**Share of S replaced by Te needed for a chosen mean nearest-neighbour distance in NbW3Se4S4 (single layer)**

The question is which share of S replaced by Te gives NbW3Se4S4 (single layer) a mean nearest-neighbour distance of 2.500 Å, within 0.007 Å. It was answered by calculations with PBEsol in GPAW. Bear in mind that we can only look at 0, 25, 50, 75 and 100 %, since those are the settings for which runs can be done here.

At 100 %, the starting point, the result is 2.590 Å. The first run sat at one end of the available settings and its value came out too high. That leaves only the settings on one side, so the next run uses 75 %, which gives 2.530 Å.

Still short of the target, though in the right direction. A run further along, at 25 %, yields 2.472 Å. A straight line through the last two runs reaches the target at about 49 %. The nearest available setting is 50 %, which gives 2.500 Å. That is close enough to the target of 2.500 Å, and the search ends.